# Finding the share of Sn replaced by Ge that gives Sn3Se4S2 (single layer) the ionisation energy we want

At which share of Sn replaced by Ge does Sn3Se4S2 (single layer) reach an ionisation energy of 6.574 eV, within 0.020 eV? I worked this out with HSE06 calculations in VASP. These calculations start from structures that had already been relaxed with PBEsol. Only 0, 33.3, 50 and 83.3 % are available as settings for these runs.

Starting at 83.3 %, the calculation gave 6.205 eV. After the first result came back too low at an end of the range, the search could only go one way. 33.3 % was next in line and returned 6.438 eV. The last two runs, joined by a straight line, point to roughly 4 %. I used 0 %, the closest available, and it gave 6.575 eV. With that, the target of 6.574 eV is met within the tolerance, and the search is done.